The question is this. At which strain along [0001] under uniaxial stress does the transverse strain of HfN (NiAs type) reach 0.12 %, within 0.03 %? Calculations with PBE in CP2K 2026.2 will answer it. The choice of setting is limited. A run can be made at -1.6, -0.8, +0.8 and +1.6 % only.

A first calculation at +1.6 % yields -0.26 %. So far the result is too low. It is known that a crystal that is stretched in one direction usually shrinks across it. The search therefore moves to -0.8 %. The value there is 0.13 %. The target of 0.12 % is thus met. The search required two runs. If we interpolate between the runs, exactly 0.12 % corresponds to about -0.738 %.